We ask which of 11 crystals with the cubic perovskite structure has an elastic constant C12 of 31 GPa, within 4 GPa. The elastic constant C12 is calculated with MACE-MPA-0+D3(BJ) in MACE, one candidate at a time. As a starting point, the following table gives the volume per atom of each candidate, taken from earlier calculations.

```
candidate  volume per atom (Å³)
CaZrO3                     14.2
CsZnCl3                    24.9
SrZrO3                     14.5
CaTiO3                     11.5
BaTiO3                     12.9
BaSnO3                     14.4
TlPbI3                     47.7
MgTiO3                     11.2
LaGaO3                     11.8
SrTiO3                     12.0
GaBiO3                     11.7
```

Within crystals with the cubic perovskite structure, earlier results link a larger volume per atom to a lower elastic constant C12 in most cases, which offers a guide for the search. The first candidate is GaBiO3, and its elastic constant C12 comes out as 146 GPa. Being above the target, this result leads us to TlPbI3, which has a larger volume per atom of 47.7 Å³. The calculation returns 7 GPa. Being below the target, this result leads us to SrZrO3, which has a smaller volume per atom of 14.5 Å³. The calculation returns 77 GPa. As the value is too high, the next candidate should have a larger volume per atom. For CsZnCl3, with 24.9 Å³, the calculation gives 29 GPa. That crystal meets the target within the tolerance, so the search concludes here, having taken four runs.